This section follows a search through 11 crystals of space group P3m1 that contain nitrogen for a formation energy of -1.1735 eV/atom, with a tolerance of 0.0600 eV/atom, where each candidate was calculated in turn with PBEsol in ABINIT 10.8.3.

The table below lists the volume per atom of each candidate, as known from earlier calculations.

```
candidate  volume per atom (Å³)
ScAlN2                   12.229
ScGaN2                   12.758
LuCuNCl                  16.599
GaInSb2N4                16.663
GaIn2Sb2N                25.656
YAl5N6                   11.525
CuBiNF                   16.659
InAlN2                   12.919
ScBN2                     9.962
MgSiN2                   10.857
ScInN2                   14.649
```

The choice of candidates was guided by a trend seen earlier for crystals of space group P3m1 that contain nitrogen: where the volume per atom is larger, the formation energy is mostly higher as well. For LuCuNCl, the first candidate, the calculated formation energy is -1.0689 eV/atom. To bring the value down, the search moves to a smaller volume per atom and takes ScInN2 (14.649 Å³), which gives -0.9189 eV/atom. The result for ScInN2 moved away from the target, against the rule of thumb, so the volume per atom is evidently not all that counts. The search goes on. Since the result lies above the target, the next candidate has a smaller volume per atom. It is ScGaN2, at 12.758 Å³, and it gives -1.1407 eV/atom. This is the crystal that was sought, and the search ends here.